Question: at what biaxial strain in the (001) plane does the minimum direct gap of ZrTiPb2O6 (P4mm) reach 3.53 eV, within 0.02 eV? I answered this with GLLB-SC calculations in GPAW. Structures were not relaxed at this level but taken from an r2SCAN relaxation. Only -1.2, 0, +1.2 and +2.4 % can be run, and nothing in between.

I began at 0 % and got 3.66 eV. The value is above target. To find the direction, a second run at +1.2 % gives 3.54 eV. This meets the target within the tolerance. Total: two runs.